The density of states near the Fermi level of crystals that contain cobalt and the choice of a candidate

Among 9 crystals that contain cobalt, one with a density of states near the Fermi level of 1.025 states/eV per atom to within 0.020 states/eV per atom is sought. Each candidate in turn is calculated with vdW-DF2 in SIESTA. Before these calculations, the structures were relaxed with PBEsol.

The candidates and their known mean atomic masses are as follows.

```
candidate	structure	mean atomic mass (u)
MnFe2Co5Pt2	P4mm	85.15
TaCo3	Cu3Au type	89.44
Al2Co3Cu3	Amm2	52.68
CoNiRu	P2_1/m	72.90
Co3Ag	P-6m2	71.17
Co3Cu3Bi2	Amm2	98.17
CoNiSi4	P4/mmm	38.33
Co5Cu	P-62m	59.70
ZrCo2Si2	I4/mmm	53.05
```

Previous results for crystals that contain cobalt show mean atomic mass and density of states near the Fermi level rising mostly together, those with a higher mean atomic mass having a higher density of states near the Fermi level. This guides the selection.

1. First, TaCo3 is calculated. Its density of states near the Fermi level comes out as 0.875 states/eV per atom.
2. Too low a result calls for a higher mean atomic mass. The choice falls on Co3Cu3Bi2, whose mean atomic mass is 98.17 u, and it gives 1.026 states/eV per atom.

It is thus the crystal that was looked for.